The task was to find, by calculation with r2SCAN in VASP, the share of In replaced by Al at which In3Se2S (single layer) has a formation energy of -0.8227 eV/atom within 0.0100 eV/atom. I should say that runs are possible at 0, 33.3, 50, 83.3 and 100 % and at nothing in between.

Starting at 50 %, the result was -0.7902 eV/atom. This is above the target, but a single run doesn't show which way to move. A second run at 0 % gave -0.6715 eV/atom. This was the wrong direction. Trying 83.3 % on the other side instead gave -0.8427 eV/atom. 50 % and 83.3 % are neighbouring settings, and the target of -0.8227 eV/atom lies between their results, but neither comes within the tolerance. The closer of the two is 83.3 %, at -0.8427 eV/atom. A straight line between the two results would reach -0.8227 eV/atom at about 71 %.